## Determination of the strain along [110] under uniaxial stress at which MoB (I4_1/amd) attains a target volume per atom

The aim was to find the strain along [110] under uniaxial stress for which the volume per atom of MoB (I4_1/amd) equals 10.36 Å³ to within 0.01 Å³. To this end, PET-MAD-S 1.6 calculations were run with UPET 0.3.1. For this search, computations are limited to the settings -1, 0, +1 and +2 %.

Initially, 0 % was used, and 10.31 Å³ was obtained. So far the result is too low. It is known that stretching a crystal usually gives it more volume. Accordingly, +1 % is chosen as the next setting, and 10.37 Å³ is obtained. This lies within the tolerance, and the search is ended.